# Matching a wanted volume per atom among crystals of the NiAs type

In this exercise we look among 11 crystals of the NiAs type for one with a volume per atom of 7.985 Å³, within 0.300 Å³. The volume per atom is calculated for one candidate at a time with PBE in VASP.

The mean atomic mass of every candidate is known in advance and is given in the following table.

| candidate | mean atomic mass (u) |
|---|---|
| CoTe | 93.27 |
| TaP | 105.96 |
| CoIr | 125.58 |
| TaGe | 126.79 |
| CrN | 33.00 |
| CrSb | 86.88 |
| HfGe | 125.56 |
| CrP | 41.48 |
| NiAs | 66.81 |
| NiGe | 65.66 |
| MgAu | 110.64 |

For crystals of the NiAs type, earlier results suggest that a higher mean atomic mass mostly goes with a larger volume per atom. This trend helps us decide which candidate to try next.

We begin the search with TaGe, obtaining a volume per atom of 17.034 Å³. Too high. A crystal with a lower mean atomic mass should bring us closer, so we try CrP with 41.48 u, which gives 12.284 Å³. Because the value is above the target, we look for a lower mean atomic mass and take CrN (33.00 u). Its result is 8.135 Å³. This is the crystal we wanted, found after three runs.